### Screening of arsenic-doped crystals for a target substitution energy

The question is which of 12 arsenic-doped crystals has a substitution energy of 1.060 eV, within 0.100 eV. The substitution energy is calculated for one candidate at a time with r2SCAN in VASP. The change in volume per atom of each candidate is known from earlier calculations and is listed in the following table.

```
candidate   crystal structure                      defect  change in volume (%)
Ru4Si3Ge                   R3  As-doped, cell of 32 atoms                 0.351
Ir2P             antifluorite  As-doped, cell of 24 atoms                 1.265
Nb3Sb                   Pm-3n  As-doped, cell of 32 atoms                -1.054
Zn3SeS2                  P3m1  As-doped, cell of 24 atoms                -0.209
NiWP                    P-62m  As-doped, cell of 27 atoms                 1.176
Pb3O4                    Pbam  As-doped, cell of 28 atoms                -3.152
CdSn2Te2Se               P3m1  As-doped, cell of 24 atoms                -1.324
Mg2SeS                  P-4m2  As-doped, cell of 32 atoms                 0.404
GeSiC2                  P-4m2  As-doped, cell of 32 atoms                 4.626
MoN                    P6_3mc  As-doped, cell of 48 atoms                 0.802
Si3Sn                   P-4m2  As-doped, cell of 32 atoms                -1.722
CaPd2Ge2               I4/mmm  As-doped, cell of 25 atoms                 0.046
```

Among arsenic-doped crystals, a larger change in volume per atom has mostly gone with a higher substitution energy in earlier results, and the choice is made accordingly. The search begins with As-doped Zn3SeS2. Its substitution energy is 2.051 eV. Since the value is too high, the search moves to a smaller change in volume per atom and takes As-doped CdSn2Te2Se (-1.324 %), which yields 1.084 eV. Since this crystal matches the target of 1.060 eV, the search concludes with it.